Target maximum zone-centre phonon frequency without LO shift search across crystals that contain carbon

Task: among 10 crystals that contain carbon, locate one whose maximum zone-centre phonon frequency without LO shift lies within 10.00 cm⁻¹ of 1122.84 cm⁻¹. Each candidate gets its own MACE-MPA-0 calculation in MACE.

Earlier calculations supply the mean nearest-neighbour distance of the candidates. They appear in the following table.

| candidate | structure | mean nearest-neighbour distance (Å) |
|---|---|---|
| Hf3MoC2N2 | P4mm | 2.19 |
| Si4Ge2PbC3 | P3m1 | 2.15 |
| CoCO3 | R-3c | 1.47 |
| ZrC | rock salt | 2.36 |
| Ta3CrC2 | P6_3/mmc | 2.29 |
| Mn6InGeC2 | P4/mmm | 2.11 |
| Ti3W3C2N4 | P3m1 | 2.12 |
| Ta3Nb2C5 | Cm | 2.26 |
| Ta2C | CdI2 type | 2.19 |
| Si3Ge5C2 | R3m | 2.16 |

Earlier results for crystals that contain carbon show that those with a larger mean nearest-neighbour distance mostly have a lower maximum zone-centre phonon frequency without LO shift. This guides the choice of candidates. The calculation for Ta3CrC2, our first pick, gives 633.29 cm⁻¹. The result lies below the target. Next is CoCO3, whose mean nearest-neighbour distance is smaller (1.47 Å), and it yields 1124.56 cm⁻¹. That settles it. This crystal is the one sought, found after two runs.